Objective: find the thickness of a hydrogen-capped film with (110) faces at which the ionisation energy of C (diamond) reaches 3.00 eV within 0.02 eV. Each run is an r2SCAN calculation in the unnamed plane-wave code. Runs are available only at the following settings: 3.8, 8.8, 13.8 and 18.9 Å.

The first run is made at 8.8 Å and gives 3.13 eV. Since the value exceeds the target and a single point gives no slope, a run at 18.9 Å follows. Result: 2.96 eV. With the target between the values at 8.8 Å and 18.9 Å, the setting 13.8 Å is tried. It gives 3.00 eV. This value lies within the tolerance around the target of 3.00 eV, so the search stops here.